# Finding the strain along [010] under uniaxial stress that gives AlGa3AsP3 (Cm) a chosen uniaxial stress

Here we search for the strain along [010] under uniaxial stress that brings the uniaxial stress of AlGa3AsP3 (Cm) to -1.68 GPa, to within 0.40 GPa. Each trial is a calculation with WC in GPAW. Only -3, -1.5, +1.5 and +3 % are available as settings for the runs, and any answer must be chosen from among them.

The first run is made at -3 % and gives a value of -4.00 GPa. Because the current value is too low, we need to push it the other way. Here a basic physical fact helps: more stretching needs more tensile stress. Following it, we choose -1.5 % and obtain -1.93 GPa. This is close enough to -1.68 GPa to count as a match, so no further runs are needed. In total we made two runs.